## Tuning the Fermi velocity of Ti2SiGe (P-6m2) by biaxial strain in the (0001) plane

To pin down the biaxial strain in the (0001) plane at which Ti2SiGe (P-6m2) had a Fermi velocity of 2.966 ×10⁵ m/s, within 0.020 ×10⁵ m/s, a series of PBEsol runs was made in VASP. Only a fixed set of settings was available for the simulations: -2.4, -1.6, -0.8 and 0 %.

A first calculation at 0 % yielded 3.048 ×10⁵ m/s. Since the first run, at one end of the settings, had landed too high, the remaining candidates all lay on one side of it. The calculation at -1.6 % followed and returned 2.852 ×10⁵ m/s. A straight line through the last two runs reached the target at about -0.67 %. The nearest available setting was -0.8 %, which gave 2.958 ×10⁵ m/s. The value was within the tolerance of the target, which ended the search after three runs.